Calculations with SIESTA at the PBEsol level are applied to 12 crystals of three elements, one at a time, to find a crystal whose maximum zone-centre phonon frequency without LO shift is 276.39 cm⁻¹ within 20.00 cm⁻¹.

Previous calculations have established the mean nearest-neighbour distance for each candidate, and the table that follows gathers these results.

```json
[
  {"candidate": "LiBiO3 (R3c)", "mean nearest-neighbour distance (Å)": 2.050},
  {"candidate": "GaBN2 (P3m1)", "mean nearest-neighbour distance (Å)": 1.661},
  {"candidate": "Zn4TeSe3 (Pm-3m)", "mean nearest-neighbour distance (Å)": 2.715},
  {"candidate": "NaNbS3 (R3c)", "mean nearest-neighbour distance (Å)": 2.400},
  {"candidate": "TaAlFe2 (Heusler)", "mean nearest-neighbour distance (Å)": 2.539},
  {"candidate": "LaZnSi (P6_3/mmc)", "mean nearest-neighbour distance (Å)": 2.687},
  {"candidate": "NiCu2Ag (I-4m2)", "mean nearest-neighbour distance (Å)": 2.598},
  {"candidate": "Li2MgSn (Heusler)", "mean nearest-neighbour distance (Å)": 2.874},
  {"candidate": "NiCu2Bi (Heusler)", "mean nearest-neighbour distance (Å)": 2.689},
  {"candidate": "ZrGeO4 (Cmmm)", "mean nearest-neighbour distance (Å)": 1.959},
  {"candidate": "Ti2GaSi (P6_3/mmc)", "mean nearest-neighbour distance (Å)": 2.529},
  {"candidate": "TaNb2N3 (R32)", "mean nearest-neighbour distance (Å)": 2.213}
]
```

For crystals of three elements, earlier results show that the mean nearest-neighbour distance and the maximum zone-centre phonon frequency without LO shift mostly move in opposite directions, with a larger mean nearest-neighbour distance usually coinciding with a lower maximum zone-centre phonon frequency without LO shift, and the search made use of this.

Zn4TeSe3 is taken as the first candidate and yields 198.86 cm⁻¹.

Because the last value is too low, NiCu2Ag is chosen next for its smaller mean nearest-neighbour distance of 2.598 Å, yielding 262.72 cm⁻¹.

This crystal is therefore the one that was sought, and the search ended there.